We want to find, among 11 crystals that contain germanium, one with an effective electron mass of 2.392 mₑ, give or take 0.030 mₑ. I calculate the effective electron mass with PBEsol in SIESTA 5.4.2 for one candidate after the other. The crystal structures were relaxed beforehand with a different method, r2SCAN. Here is the band gap of each candidate, as known from earlier calculations:

```
candidate            structure  band gap (eV)
HfGeO3        cubic perovskite          1.413
ZrHfSiGeO8                 I-4          4.178
SiGe2SnO8                 Pmmm          1.402
SiGePbO6                    P2          1.619
HfGeO4                  P2_1/c          2.481
LuYGe2O7                    C2          3.828
Si6Ge3Sn3N16                P1          2.651
Zn2GeSnO6                   R3          1.856
ZrSi3Ge2N8                  Cc          2.768
MgSiGeSnN4                  Cm          0.903
Li2GeF6                   P321          6.351
```

For crystals that contain germanium, earlier results suggest that the band gap and the effective electron mass mostly rise together: a larger band gap tends to mean a larger effective electron mass. I chose the candidates with this in mind.

1. The first calculation, for Zn2GeSnO6, gave 0.205 mₑ.
2. That is too low, so the next candidate has a larger band gap: ZrHfSiGeO8, with 4.178 eV. It gave 2.401 mₑ.

With 2.401 mₑ, ZrHfSiGeO8 meets the target of 2.392 mₑ. In all, this took two runs.